Out of 15 crystals that contain indium, we look for one with an effective electron mass of 0.28 mₑ, within 0.02 mₑ, and compute the effective electron mass one candidate at a time with r2SCAN+rVV10 in VASP. Before these calculations, we relax the crystal structures with a different method, r2SCAN.

Earlier calculations tell us the minimum direct gap of all the candidates. Let us write them down.

| candidate | structure | minimum direct gap (eV) |
|---|---|---|
| LiInSeS | I2_12_12_1 | 2.385 |
| InCdBr3 | Pnma | 2.551 |
| AlInO3 | P6_3/mmc | 3.322 |
| MgInBr3 | Pnma | 2.598 |
| ScAl2In2N5 | I-4m2 | 1.527 |
| Al3In5N8 | P3m1 | 0.864 |
| YAl2In2N5 | I-4m2 | 1.352 |
| AlGa2In2P5 | R3m | 1.162 |
| Ga2In4As3P3 | P3m1 | 0.371 |
| YSc6InN8 | C2/m | 0.778 |
| ScInN2 | P3m1 | 1.141 |
| ZnIn4CdSe8 | C2 | 1.392 |
| Ga3In2P5 | R3m | 1.178 |
| Al2In2BN5 | I-4m2 | 1.394 |
| YScIn2N4 | I-4m2 | 1.686 |

Earlier results for crystals that contain indium show that those with a larger minimum direct gap mostly have a larger effective electron mass. We use that to pick which candidate to try.

1. The first candidate is ZnIn4CdSe8, which gives 0.14 mₑ.
2. The result is below the target, so we go for a larger minimum direct gap. With LiInSeS, at 2.385 eV, we get 0.28 mₑ.

This crystal fits 0.28 mₑ, and the search ends here after two runs.